For LiBiO3 (R-3c), I searched for the pressure that gives a density of 7.2 g/cm³ within 0.1 g/cm³, using calculations with SevenNet-0 in SevenNet. My calculations are limited to the settings 0, 2, 4 and 8 GPa.

The first calculation was at 0 GPa, and the result was 6.9 g/cm³. The value so far was too low. Since pressure raises the density, I moved to 2 GPa, which gave 7.0 g/cm³. The value was getting closer but had not reached the target yet. I therefore tried 8 GPa, a bit further on, which gave 7.4 g/cm³. Using the last two runs for a linear estimate, I expected the target at roughly 5.0 GPa. At 4 GPa, the closest setting I had, the result was 7.2 g/cm³. Because this result is within the tolerance of the target, I did not need any further runs.